### Controlling the band gap of Sr2SnO4 (I4/mmm) by biaxial strain in the (001) plane

Calculations with LAK in VASP serve to find the biaxial strain in the (001) plane that brings the band gap of Sr2SnO4 (I4/mmm) to 3.422 eV, to within 0.020 eV. The crystal structures had been relaxed beforehand with PBE. Calculations are available only at -1.5, -0.75, 0, +0.75 and +1.5 %, so the answer must be chosen from these settings.

Starting at +0.75 % gives 3.365 eV.

With the value below the target and no slope available from one run, a second run is made at +1.5 %, giving 3.273 eV.

A straight line through the last two runs reaches the target near +0.29 %. The nearest available setting, 0 %, gives 3.461 eV.

Between the neighbouring settings 0 % and +0.75 % the result crosses 3.422 eV, but no available setting lands within the tolerance. The closest is 0 %, at 3.461 eV. A linear estimate puts the crossing at about +0.30 %.